### Which of the crystals that contain strontium has the wanted band gap

The goal is to find, among 8 crystals that contain strontium, a crystal whose band gap is 0.4 eV to within 0.1 eV. The band gap was computed with revTPSS in VASP 6.6.1, candidate by candidate.

These are the mean nearest-neighbour distance values from earlier calculations, one per candidate:

| candidate | mean nearest-neighbour distance (Å) |
|---|---|
| SrZn2N2 (P-3m1) | 2.238 |
| SrGa2 (P6/mmm) | 2.802 |
| Sr2CdWO6 (Fm-3m) | 2.152 |
| SrZrAl2O6 (P4/mmm) | 1.986 |
| SrCuAgGe2 (I-4m2) | 2.667 |
| Sr2NbSbO6 (I4/m) | 2.162 |
| Sr2ZnTeO6 (Fm-3m) | 2.122 |
| SrZrN2 (R-3m) | 2.370 |

Earlier results for crystals that contain strontium show that a larger mean nearest-neighbour distance mostly goes with a smaller band gap, so that's a useful guide for picking the next candidate.

The first candidate is Sr2ZnTeO6, and its band gap comes out at 1.4 eV. Since the result is above the target, I picked a crystal with a larger mean nearest-neighbour distance, SrZrN2 with 2.370 Å, and got 0.2 eV. Going by a straight line through the last two results, the target sits at roughly 2.329 Å in mean nearest-neighbour distance. Next is SrZn2N2 (2.238 Å), the closest match left, at 0.4 eV. So the answer is SrZn2N2, with 0.4 eV (0.4 eV wanted), found after three runs.